**Identifying, among crystals that contain iodine, a crystal with a specified electronic permittivity**

The aim here is to identify, among 9 crystals that contain iodine, a crystal whose electronic permittivity equals 3.356 within 0.100. Candidates are calculated one after another with r2SCAN in the unnamed code.

The band gap of each candidate is known from earlier calculations and is listed below.

<table>
<tr><th>candidate</th><th>band gap (eV)</th></tr>
<tr><td>PbIF (P4/nmm)</td><td>2.4</td></tr>
<tr><td>Cs2IBr (R-3m)</td><td>4.5</td></tr>
<tr><td>Ba4I2BrClF4 (I4mm)</td><td>5.0</td></tr>
<tr><td>In2Ag2IBr2Cl (P4mm)</td><td>1.4</td></tr>
<tr><td>BaIF (P4/nmm)</td><td>4.5</td></tr>
<tr><td>Rb2IBrO6 (R3m)</td><td>3.8</td></tr>
<tr><td>BiIO (Pnma)</td><td>2.4</td></tr>
<tr><td>K2Na3I5 (I4/mmm)</td><td>4.3</td></tr>
<tr><td>TlPbI3 (Cmcm)</td><td>2.5</td></tr>
</table>

Among crystals that contain iodine, a larger band gap has in earlier results mostly gone together with a lower electronic permittivity. The search draws on this tendency. The search begins with Cs2IBr, whose electronic permittivity is calculated to be 2.550. Since the value falls short of the target, the next candidate should have a smaller band gap. The choice falls on K2Na3I5 (4.3 eV), which gives 2.954. Being too low, this value points to a crystal with a smaller band gap. TlPbI3, with 2.5 eV, is calculated next and gives 5.878. A linear estimate from the last two results suggests a band gap of roughly 4.1 eV. Among the candidates left, Rb2IBrO6 (3.8 eV) is nearest, and its calculation yields 2.969. The search concluded without a result after four runs. Taken together with the guiding criterion, the computed values indicate a band gap between 2.5 eV and 3.8 eV for the sought crystal, but no untried candidate lies within that range. Of the crystals studied, Rb2IBrO6 came nearest, with 2.969.